The Drude plasma energy of LaPd3 (Cu3Au type) should come to 4.671 eV, within 0.005 eV. The question is which biaxial strain in the (001) plane achieves this. Runs with PBEsol in Quantum ESPRESSO 7.5 are used to find out. Settings are fixed in advance. They are -3.6, -2.4, -1.2 and 0 %, and runs are possible at these only.

The search starts at 0 %. The result is 4.566 eV. No setting lies past the one used first. That first value was too low. The search can therefore move in one direction only. It moves to -2.4 %, which gives 4.623 eV. A linear estimate from the last two runs points to about -4.4 %. The closest setting that can be used is -3.6 %. The result there is 4.670 eV. This lies within the tolerance. The search took three runs.

The following table gathers every run from the text. Each appears in the order it was made.

| strain (%) | Drude plasma energy (eV) |
|---|---|
| 0 | 4.566 |
| -2.4 | 4.623 |
| -3.6 | 4.670 |